### A crystal with a target band gap among crystals that contain chlorine

The target is a band gap of 4.502 eV, within 0.300 eV, among 14 crystals that contain chlorine. Each candidate's band gap is calculated in turn with G0W0@PBE in VASP. These values rest on structures relaxed with PBE. Below is the mean atomic mass of each candidate, which is already known.

```
candidate   structure  mean atomic mass (u)
Li2ClF         P4/mmm                  17.1
RbClO4          F-43m                  30.8
RbClO3            R3m                  33.8
CuAgCl2        P4/mmm                  60.6
ScAlBr4Cl2        P-1                  57.8
CuAgCl2          P3m1                  60.6
Cs5ICl4        P4/mmm                  93.3
NaCl        CsCl type                  29.2
LiCl        rock salt                  21.2
Rb2SnCl6        Fm-3m                  55.8
SrClF          P4/nmm                  47.4
Cs2PdCl6        Fm-3m                  65.0
LaYBr3Cl3         P-6                  71.7
CaHClO         P6_3mc                  23.1
```

For crystals that contain chlorine, earlier results show a smaller band gap mostly in those with a higher mean atomic mass. The search follows this.

For CuAgCl2 (P4/mmm), the first candidate, the result is 1.104 eV. The value is too low, so a lower mean atomic mass is needed. RbClO4, at 30.8 u, gives 8.440 eV. The linear estimate from the last two results is a mean atomic mass of about 46.8 u. The closest remaining candidate is SrClF, at 47.4 u, giving 8.602 eV. Contrary to expectation from mean atomic mass, the result for SrClF lies further from the target. The search continues with another candidate. Since the value is too high, the next choice is ScAlBr4Cl2, whose mean atomic mass is higher at 57.8 u. The result is 4.310 eV. This is the crystal I was looking for, so the search ends here.